Using r2SCAN in GPAW 26.7.0, we calculate the effective hole mass of 12 crystals that contain arsenic in sequence until one reaches 0.235 mₑ within 0.020 mₑ.

The candidates and their band gap, as obtained in earlier calculations, are:

\begin{tabular}{lr}
\hline
candidate & band gap (eV) \\
\hline
Tl3AsSeS2 (Cm) & 1.226 \\
Al2BAsP2 (Imm2) & 1.282 \\
Al2GaIn2SbAs4 (Cm) & 0.873 \\
AlGa5Sb4As2 (C2) & 0.698 \\
SrAl2As2 (P6\_3/mmc) & 0.469 \\
AlGa4As5 (Cm) & 1.264 \\
Zn2As2O7 (C2/m) & 2.728 \\
AlAs (wurtzite) & 2.131 \\
Al6Sb4AsP (Pm) & 0.931 \\
Mg2SiGeAs4 (I-4) & 1.452 \\
Al6SbAs4P (C222) & 1.546 \\
Al4As3P (Pmm2) & 1.675 \\
\hline
\end{tabular}

For crystals that contain arsenic, a larger effective hole mass has mostly been found together with a larger band gap, and the selection relies on this. Starting with Al6SbAs4P, we obtain an effective hole mass of 0.291 mₑ. Since the value lies above the target, we choose Mg2SiGeAs4, a crystal with a smaller band gap (1.452 eV). It returns 0.251 mₑ. With the target of 0.235 mₑ met, this crystal is the one sought, found after two runs.